### Matching a required Grüneisen parameter within crystals of four elements

Goal: pick, from 10 crystals of four elements, a crystal with a Grüneisen parameter of 0.54 within 0.06. The Grüneisen parameter comes from PET-OMAD-S runs in UPET, one candidate at a time.

The table below lists the formation energy of each candidate from earlier calculations.

| candidate | structure | formation energy (eV/atom) |
|---|---|---|
| ScGaIn2N4 | R-3m | -0.443 |
| BaAlGeH | P3m1 | -0.554 |
| BeCd2Te2S | I-4m2 | -0.416 |
| K4Li4Te3S | I4mm | -1.104 |
| AlGa2InP4 | P-42m | -0.377 |
| TiTaCN | P4/mmm | -1.282 |
| Sc6InSnB2 | Fm-3m | -0.536 |
| ZnBeCdTe3 | P3m1 | -0.321 |
| Al2GaSb2As | I-4m2 | -0.200 |
| ScAlGa2N4 | Cmmm | -0.925 |

For crystals of four elements, earlier results link a higher formation energy to a smaller Grüneisen parameter in most cases, and the search follows this trend. We start with Sc6InSnB2, which gives 1.14. That is too high, so the next candidate has a higher formation energy: Al2GaSb2As, at -0.200 eV/atom. It gives 0.56. This crystal fits the target of 0.54, and the search stops here.